The aim is to identify which of 16 crystals that contain phosphorus has a minimum optical phonon frequency of 33.79 cm⁻¹, within 4.00 cm⁻¹. The minimum optical phonon frequency is calculated for one candidate at a time, using PBEsol in Quantum ESPRESSO 7.5.

The table below lists the previously calculated bulk modulus for each of the candidates.

```
candidate  structure  bulk modulus (GPa)
GaBP2            R3m               111.8
Sr3PCl3        Pm-3m                37.3
AlGa2P2N          Cm               105.4
AlGaBP3         P3m1                99.0
In3Sb2P         Imm2                49.4
B2SbP          P-4m2               132.1
Al5As4P          R3m                74.7
In2SbP          P3m1                51.8
AlGa2As2P      I-4m2                75.5
Al2GaP2N        P3m1               103.5
In3SbP2        I-4m2                57.3
Cd2PI            R3m                27.7
Al4PN3          P3m1               151.5
In4Sb3P        P-43m                47.6
Al4As3P           Cm                75.3
In2SbP         P-4m2                52.7
```

Previous calculations on crystals that contain phosphorus show a tendency for the minimum optical phonon frequency to be higher when the bulk modulus is higher. This tendency informs the choice of the next candidate.

Starting with In4Sb3P, the result obtained is 39.83 cm⁻¹.

This is too high, so a crystal with a lower bulk modulus is chosen next: Sr3PCl3, with a bulk modulus of 37.3 GPa. It gives 59.29 cm⁻¹.

The result for Sr3PCl3 moved away from the target, contrary to the rule of thumb, which shows that the bulk modulus is not the only factor. The search continues. As the result is too high, a candidate with a lower bulk modulus is taken next. For Cd2PI (27.7 GPa), the calculation gives 33.80 cm⁻¹.

This crystal is therefore the one sought, and the search ends after three runs.